# Matching a required density within crystals that contain bromine

Which of 10 crystals that contain bromine has a density of 4.0 g/cm³, within 0.1 g/cm³? Density is calculated for one candidate at a time with PBEsol+D3 in SIESTA. Each candidate is listed with its known mean atomic mass.

| candidate | structure | mean atomic mass (u) |
|---|---|---|
| MgB2Br8 | P-3m1 | 62.3 |
| Rb2GeSnBr6 | P4/mmm | 84.2 |
| MgBr2 | CdI2 type | 61.4 |
| K3BrCl2 | P-3m1 | 44.7 |
| Rb3BrCl2 | P-3m1 | 67.9 |
| NaBr | rock salt | 51.4 |
| BaBrF | P4/nmm | 78.7 |
| BaBr2 | Pnma | 99.0 |
| LiAsBr4 | C2/m | 66.9 |
| Rb2SnBr6 | Fm-3m | 85.5 |

Trend used for selection, valid for crystals that contain bromine: a higher mean atomic mass usually goes with a higher density, according to earlier results.

MgB2Br8 is calculated first. Result: 3.6 g/cm³. Since the value is below the target, Rb3BrCl2 is chosen for its higher mean atomic mass (67.9 u). Result: 3.1 g/cm³. With Rb3BrCl2, the search moved away from the target, showing that mean atomic mass is not all that counts. Since the value is below the target, Rb2GeSnBr6 is chosen for its higher mean atomic mass (84.2 u). Result: 4.0 g/cm³. The crystal sought has been found, after three runs.